My goal was to find, among 14 crystals of space group P-3m1 that contain oxygen, one whose volume per atom comes to 9.152 Å³ within 0.200 Å³. I ran PET-OMat-S calculations in UPET for one candidate at a time.

I already had the mean atomic mass for all of them:

| candidate | mean atomic mass (u) |
|---|---|
| Mn2NiO3 | 36.09 |
| Nd2SeO2 | 79.89 |
| Lu2O3 | 79.59 |
| W2MoO9 | 50.64 |
| LaLuAl2O6 | 46.38 |
| Ti3SbO2 | 49.56 |
| Ba3Mn4PbO12 | 51.55 |
| Li4ZnFeO4 | 21.30 |
| ScAl2FeO6 | 25.08 |
| YScAl2O6 | 28.38 |
| LaIn2BiO6 | 67.35 |
| Ce2TiO6 | 47.12 |
| LaYO3 | 55.16 |
| Mn2CdSnO6 | 43.70 |

For crystals of space group P-3m1 that contain oxygen, previous results suggest that a higher mean atomic mass tends to mean a larger volume per atom, and I picked candidates accordingly.

The first candidate was Mn2NiO3. Its volume per atom is 10.776 Å³. Too high. Next I took ScAl2FeO6, whose mean atomic mass is lower (25.08 u), and got 10.337 Å³. The result exceeded the target, and a candidate with a lower mean atomic mass was chosen, Li4ZnFeO4 at 21.30 u. This gave 9.030 Å³. That makes this the crystal I was after, matching 9.152 Å³ closely enough.